The aim is to find the biaxial strain in the (001) plane that brings the in-plane stress of Ti3VSi8 (C222) to 6.98 GPa, within 0.80 GPa. We answer this with PBEsol in VASP. The available settings are limited to -2, -1, +1 and +2 %.

The first run, at -2 %, gives -8.81 GPa.

We know that more stretching needs more tensile stress. As the present value is too low, the search continues with -1 % and obtains -4.14 GPa.

A linear estimate from the last two runs places the target near +1.4 %. We run the closest available setting, +1 %, and obtain 3.97 GPa.

From a straight line through the two most recent runs, the target lies at roughly +1.7 %. At +2 %, the closest available setting, we find 7.47 GPa.

The search therefore ends after four runs, since the result falls within the tolerance.